**Ru (hcp): Fermi velocity controlled by biaxial strain in the (0001) plane**

Target: a Fermi velocity of 6.96 ×10⁵ m/s ± 0.01 ×10⁵ m/s for Ru (hcp). Setting varied: biaxial strain in the (0001) plane. Method: PBEsol, run in GPAW. Only the settings -1, -0.5, 0, +0.5 and +1 % are available for runs.

Starting at 0 %, the result is 7.00 ×10⁵ m/s.

Too high. With one run the direction is unknown, so a second run is made at −0.5 %. It gives 7.06 ×10⁵ m/s.

A linear estimate from the last two runs gives about +0.33 %. The next run uses the nearest setting, +0.5 %, and gives 6.94 ×10⁵ m/s.

Neither 0 % nor +0.5 %, which are neighbours, gives a result within the tolerance of the target, although 6.96 ×10⁵ m/s lies between their results. The best is +0.5 % at 6.94 ×10⁵ m/s. Interpolating linearly gives about +0.33 % for the target.